This search looked for the strain along [0001] under uniaxial stress at which Rh (hcp) had a transverse strain of 0.30 %, within 0.03 %. All runs used PBE in VASP. Calculations were possible only at -1, -0.5, +0.5 and +1 %, so the search was restricted to these settings.

Starting at +0.5 %, the calculation returned -0.16 %.

Because a crystal that is stretched in one direction usually shrinks across it, a value that was too low pointed towards -0.5 %. The run at -0.5 % gave 0.16 %.

The last two runs, joined by a straight line, pointed to about -0.94 %. The next run was therefore made at -1 %, the nearest available setting, and gave 0.32 %.

This met the requirement, and no further runs were made.